I want to find, among 11 crystals that contain germanium, one with a band gap of 3.7 eV, within 0.1 eV. I compute the candidates one after another with HSEsol in the unnamed code. The geometries had been relaxed with PBEsol before I ran these calculations. For every candidate I already have the mean atomic mass:

| candidate | mean atomic mass (u) |
|---|---|
| Co2SiGe (P2_1) | 54.65 |
| Zr3Ge3N8 (Imm2) | 43.12 |
| Ge3N4 (I-43d) | 39.13 |
| Si5Ge7 (C2) | 54.07 |
| Si3Ge5Sn2 (R3m) | 68.48 |
| Ge3Sn3N8 (C2) | 49.01 |
| HfGeO4 (C2/m) | 52.52 |
| GeO2 (Pbcn) | 34.88 |
| SiGe2SnO8 (Cmm2) | 35.00 |
| InGeSbTe4 (I-4m2) | 117.09 |
| ZrHfGe2O6 (Pmm2) | 51.10 |

For crystals that contain germanium, earlier results show the mean atomic mass and the band gap mostly moving in opposite directions: a higher mean atomic mass, a smaller band gap. I choose the candidates with this in mind. Run 1: Si5Ge7, with a band gap of 1.0 eV. The last value is too low. I continue with GeO2, whose mean atomic mass of 34.88 u is lower, and get 3.7 eV. This crystal is the one I was looking for, so the search ends here.